Adjustment of thickness of a film with (110) faces to reach a set density of states near the Fermi level for W (bcc)

The question was at which thickness of a film with (110) faces the density of states near the Fermi level of W (bcc) would be 0.70 states/eV per atom, with a tolerance of 0.01 states/eV per atom. It was answered by runs with WC in GPAW 26.7.0. The geometries used here came from an earlier relaxation with PBEsol. The runs were restricted to the following settings: 4.5, 6.7, 8.9 and 11.2 Å.

The run at 8.9 Å came first and gave 0.72 states/eV per atom.
The result exceeded the target, but one run alone did not indicate the direction. A second run at 11.2 Å gave 0.70 states/eV per atom.
With this value inside the tolerance, the search was complete after two runs.